Target: a volume per atom of 44.023 Å³ ± 0.080 Å³ for Cs2PtI6 (Fm-3m). Setting varied: biaxial strain in the (111) plane. Method: r2SCAN in the unnamed plane-wave code. Runs are available only at 0, +0.8, +1.6 and +2.4 %.

The search starts at +0.8 %, where the value is 43.490 Å³. The last result is too low. Given that stretching a crystal usually gives it more volume, the search continues with +1.6 %. The result there is 43.987 Å³. This meets the target of 44.023 Å³ within the allowed deviation. No further runs are needed.